For Ni2Pd7Sn2Sb (P-3m1), the aim is a mean nearest-neighbour distance of 2.617 Å, within 0.002 Å, and the pressure needed for it is sought through calculations with PBEsol in VASP 6.6.1. Runs could be performed at 0, 4, 8 and 12 GPa and at no other settings.

The search begins at 0 GPa, which gives 2.666 Å.
The value so far was too high. Since pressure usually brings the atoms closer together, the next run moved to 8 GPa, which gave 2.632 Å.
Drawing a straight line through the last two results puts the target near 11.5 GPa, so the next run is at 12 GPa, the closest setting available. It gives 2.617 Å.
The result falls within the tolerance, which concluded the search.